## Target minimum optical phonon frequency for PbTiO3 (P4mm): search over strain along [110] under uniaxial stress

Calculations with PBEsol in VASP are used to determine the strain along [110] under uniaxial stress at which the minimum optical phonon frequency of PbTiO3 (P4mm) equals 61.4 cm⁻¹, within 1.0 cm⁻¹. Runs can be performed at 0, +0.8, +1.6 and +2.4 %, and at no other setting.

Run 1 is made at 0 % and gives 89.2 cm⁻¹. The first run used the extreme setting at one end of the available range, and its value was already too high. Only settings on one side of it could therefore bring the value down, and the next run used +0.8 %, which gave 81.9 cm⁻¹. The linear estimate from the last two runs is about +3.05 %. The run is made at +2.4 %, the nearest available setting, and gives 61.2 cm⁻¹. The result agrees with the target of 61.4 cm⁻¹ within the tolerance, so no further runs were made.